This report tracks a search for the share of Te replaced by S that brings the volume per atom of Sb4Te3Se3 (P2/m) to 24.8 Å³ within 0.2 Å³, using PBE+D3(BJ) in VASP 6.6.1. The available settings are limited to 0, 33.3, 66.7 and 100 %.

At 66.7 %, the first run gives 26.3 Å³.

The value is too high, but a single run cannot tell which way to move. At 100 % we get 24.9 Å³. This is within tolerance of the target, so the search ends.